**Tuning the minimum direct gap of Si3GeO8 (Cmmm) by biaxial strain in the (001) plane**

This section determines the biaxial strain in the (001) plane for which the minimum direct gap of Si3GeO8 (Cmmm) is 3.42 eV within 0.03 eV. All runs use PBE in CP2K 2026.2. Structural relaxation had been carried out beforehand with PBEsol. Runs are available at -1.5, 0, +1.5 and +3 % and at no intermediate or further settings.

The run at 0 % is the first and gives 3.73 eV.

The value is above the target, and the direction of change is not yet known, so a second run is done at +3 %, giving 3.43 eV. Since this is close enough to 3.42 eV, the search is complete.